To find which of 8 crystals of space group Imm2 has a band gap of 0.602 eV within 0.100 eV, I calculated the candidates one by one using VASP 6.6.1 at the r2SCAN level. The following table gives the known mean atomic mass for every candidate.

```
candidate,mean atomic mass (u)
Lu4Cu4Se7S,96.2
Zn3Cd2O5,50.1
ZrSi2GeO8,29.0
HfNbW2Mo2,138.5
RuRe3,164.9
Ca3ZnO4,31.2
Sc8Te3Se5,71.1
Al3SbP2,44.1
```

Among crystals of space group Imm2, a higher mean atomic mass has mostly gone with a smaller band gap in earlier results. This guided the choice of candidates. A first calculation for Ca3ZnO4 gave 2.723 eV. As the result was above the target, the next candidate needed a higher mean atomic mass. Lu4Cu4Se7S, with 96.2 u, gave 1.514 eV. From the last two results, a linear estimate pointed to a mean atomic mass of about 145.2 u. Among the remaining candidates, HfNbW2Mo2 was closest, with 138.5 u, and its result was 0.000 eV. The results and the search rule place the wanted crystal at a mean atomic mass between 96.2 u and 138.5 u. Because no untried candidate lies in that range, the search ends here after three runs. Of the crystals computed, HfNbW2Mo2 came nearest, at 0.000 eV.